### Locating a prescribed minimum direct gap within crystals of four elements

Among 12 crystals of four elements, one with a minimum direct gap of 5.2 eV, within 0.2 eV, is wanted. Calculations with HSE06 in VASP treat one candidate at a time. The calculations start from structures relaxed with another method, r2SCAN. The candidates and their known mean atomic masses appear in the table.

| candidate | structure | mean atomic mass (u) |
|---|---|---|
| HfTiPb2O6 | P4/mmm | 73.7 |
| Mg2Zn2SeS3 | P3m1 | 44.3 |
| ZnCd3Te3Se | R3m | 108.0 |
| AgAu3Bi4O8 | Imm2 | 103.9 |
| Li2GaInS4 | I-42m | 40.8 |
| KLaHf2O6 | Amm2 | 63.1 |
| Sr2NbAlO6 | Fm-3m | 39.1 |
| CaAlAsO | P6_3mc | 39.5 |
| Be2GeSnP4 | I-4 | 41.7 |
| ZnSiSbAs | I2_12_12_1 | 72.5 |
| Ba3HfTi2O9 | P4/mmm | 55.3 |
| Rb2NaInF6 | Fm-3m | 42.3 |

Among crystals of four elements, a higher mean atomic mass has in earlier results mostly gone together with a smaller minimum direct gap. The search draws on this tendency. A first calculation for ZnCd3Te3Se gives a minimum direct gap of 1.2 eV. Too low a result points to a crystal with a lower mean atomic mass. The choice is KLaHf2O6, with 63.1 u. It yields 5.3 eV. The tolerance is satisfied. The search ends with this crystal.